This section determines the biaxial strain in the (001) plane at which TiGeSnC (Pmm2) attains an in-plane stress of -0.550 GPa, within 0.050 GPa, using PET-OMAD-S calculations carried out in UPET 0.3.1. Calculations are available at -1, -0.5, +0.5 and +1 % and at no other settings.

Starting at +1 % gives a value of 0.507 GPa. With the current result too high, the next step follows from the fact that more stretching needs more tensile stress. That step is -0.5 %, and its value is -0.257 GPa. The linear estimate from the last two runs is about -1.08 %, and the nearest available setting, -1 %, yields -0.535 GPa. The target of -0.550 GPa is thereby met within the tolerance, after three runs in all.